To determine the pressure that gives TiSi5N8 (I-4) an effective electron mass of 3.51 mₑ (within 0.02 mₑ), I performed calculations with GFN1-xTB in tblite. Calculations are available only at the following settings: 0, 3, 6 and 9 GPa.

A first calculation at 3 GPa yields 3.77 mₑ. That is too high, but from one point alone I cannot tell which direction lowers it. I therefore tried 0 GPa and obtained 3.92 mₑ. The straight line through the previous two results meets the target near 8.2 GPa. I chose 9 GPa as the closest setting and obtained 3.52 mₑ. This lies within the tolerance of the target, so I end the search here, after three runs.